Which of 12 crystals that contain indium has a Young's modulus of 83 GPa, within 8 GPa? The Young's modulus is calculated with MACE-MPA-0 in MACE, one candidate at a time.

Earlier calculations give the mean nearest-neighbour distance of each candidate, listed below.

| candidate | structure | mean nearest-neighbour distance (Å) |
|---|---|---|
| Al4In2As5P | Cm | 2.481 |
| AlGa4InN6 | P3m1 | 1.963 |
| Al3InO6 | R3 | 1.908 |
| In2CS | P3m1 | 2.279 |
| YSc2In2N5 | Cm | 2.276 |
| Sr2InPO6 | P4/mmm | 2.037 |
| In2S3 | R-3c | 2.578 |
| In3BN4 | P-43m | 1.826 |
| GaIn5As3N3 | Cm | 2.260 |
| La3In4I | I4/mcm | 3.099 |
| AlGaIn2SbAs3 | R3m | 2.560 |
| InNi2Ag | P4/mmm | 2.698 |

Within crystals that contain indium, earlier results link a larger mean nearest-neighbour distance to a lower Young's modulus in most cases. Candidates are chosen with this in mind.

The search begins with AlGaIn2SbAs3, which gives 58 GPa.

Below target, so the search moves to Al4In2As5P, with a smaller mean nearest-neighbour distance (2.481 Å), and obtains 79 GPa.

This value matches the target of 83 GPa within the tolerance, so the search ends with this crystal.